## A crystal of specified lattice parameter a from crystals of the CsCl type

optB86b-vdW calculations in VASP, one candidate at a time, seek a lattice parameter a of 3.0913 Å (within 0.0100 Å) among 8 crystals of the CsCl type. The candidates, with their known mean atomic mass:

```
candidate  mean atomic mass (u)
MnPd                      80.68
LiAu                     101.95
InPd                     110.62
ZnAu                     131.18
TiCo                      53.40
ZnCu                      64.46
MgAg                      66.09
ZnAg                      86.62
```

For crystals of the CsCl type, earlier results link a higher mean atomic mass mostly to a larger lattice parameter a. The search uses this to choose candidates.

Starting with ZnCu gives 2.9424 Å.

Too low, hence a higher mean atomic mass. LiAu, at 101.95 u, gives 3.0958 Å.

This crystal meets the target 3.0913 Å within the tolerance and ends the search after two runs.